Among 11 crystals of space group Imm2, a crystal with an effective hole mass of 0.87 mₑ within 0.04 mₑ is sought. The candidates are calculated one after another with mBJ in VASP. The geometries used here had been obtained beforehand by relaxation with PBE. Values of the minimum direct gap are available from earlier calculations for all candidates and are collected in the table below.

| candidate | minimum direct gap (eV) |
|---|---|
| TaNbN2 | 0.9 |
| Si3Ge3N8 | 3.4 |
| HfAl2PbO6 | 4.5 |
| Zn3Cd4Te7 | 1.8 |
| Al2Ga3As3P2 | 2.2 |
| Zn6CdO7 | 2.1 |
| AlGa2As2P | 2.0 |
| MgZn6O7 | 2.7 |
| Al3PN2 | 0.7 |
| CdHg4Se4S | 0.4 |
| Al2InAs2P | 1.9 |

In earlier results for crystals of space group Imm2, crystals with a larger minimum direct gap were mostly found to have a larger effective hole mass, and this was taken into account in choosing the next candidate.

Calculation of Al3PN2 as the first candidate yields 0.42 mₑ.

The result lies below the target. Accordingly, Al2InAs2P, whose minimum direct gap of 1.9 eV is larger, is calculated next and gives 0.29 mₑ.

Contrary to expectation, the calculation of Al2InAs2P moves the result away from the target. The minimum direct gap is thus not all that counts, and the search is continued. To raise the result, a crystal with a larger minimum direct gap is selected: Si3Ge3N8 (3.4 eV). Its calculation yields 0.86 mₑ.

This crystal meets the target within the tolerance and is thus the one being looked for.